# A survey of crystals that contain oxygen for a chosen density

The aim is to identify one of 13 crystals that contain oxygen with a density of 5.562 g/cm³, accurate to 0.090 g/cm³, and SevenNet-l3i5 calculations in SevenNet are carried out candidate by candidate. For all candidates the mean atomic mass is available in advance, as the following table shows.

```
candidate            mean atomic mass (u)
ReMoO6 (P4mm)                        47.3
Sr2ScTaO6 (Amm2)                     49.7
In2O3 (Ia-3)                         55.5
Cd2SnO4 (Imma)                       58.2
W2SO9 (Cmmm)                         45.3
Zn2CdO3 (P3m1)                       48.5
Ba3Ti2SnO9 (P4/mmm)                  51.4
LuYSi2O7 (C2/c)                      39.3
Ba2ScHfO6 (Fm-3m)                    59.4
La2MgHfO6 (R-3)                      57.7
ZrSO (P2_13)                         46.4
TaRuPb2O6 (Fm-3m)                    79.2
MgZnSn2O6 (R3)                       42.3
```

Earlier results for crystals that contain oxygen show that those with a higher mean atomic mass mostly have a higher density, and this trend guided the choice of candidates.

The first candidate is Ba2ScHfO6, whose density comes out as 6.609 g/cm³.

Because the last value is too high, Ba3Ti2SnO9 is chosen next for its lower mean atomic mass of 51.4 u, yielding 6.252 g/cm³.

As the result exceeds the target, the search turns to a crystal with a lower mean atomic mass, namely ZrSO (46.4 u), and obtains 4.821 g/cm³.

A straight line through the last two results puts the target at a mean atomic mass of about 49.0 u. Of the remaining candidates, Zn2CdO3 comes nearest with 48.5 u, and it gives 5.823 g/cm³.

Too high a result leads next to ReMoO6, whose mean atomic mass of 47.3 u is lower, and the calculation gives 5.617 g/cm³.

This crystal is therefore the one that was sought, and the search ended there.